**Searching crystals that contain indium for a given elastic constant C44**

Which of 10 crystals that contain indium has an elastic constant C44 of 11.3 GPa, within 1.0 GPa? I calculate the elastic constant C44 with PET-OMat-S in UPET, one candidate at a time. Here is the mean nearest-neighbour distance of each candidate, as known from previous calculations.

```
candidate   structure  mean nearest-neighbour distance (Å)
In3NiCu          P3m1                                2.661
Sc3InN4          R-3m                                2.270
Al3In3As5P       P3m1                                2.507
In5Bi2Sb3         R3m                                2.897
AlIn2As3        P-3m1                                2.770
ScAlIn2As4       P3m1                                2.595
In2Pd3           R-3m                                2.737
In2Ni3Cu3        R-3m                                2.591
In2AgAuSn2      P-6m2                                3.024
Cs2InAuI6      P4/mmm                                3.197
```

To pick candidates, I rely on what earlier results show for crystals that contain indium: those with a larger mean nearest-neighbour distance mostly have a lower elastic constant C44.

The first candidate is AlIn2As3, and its elastic constant C44 comes out as 25.6 GPa.

Too high. The next candidate should have a larger mean nearest-neighbour distance, so I pick In5Bi2Sb3 (2.897 Å), which gives 11.3 GPa.

That fits 11.3 GPa within the tolerance, and the search ends after two runs.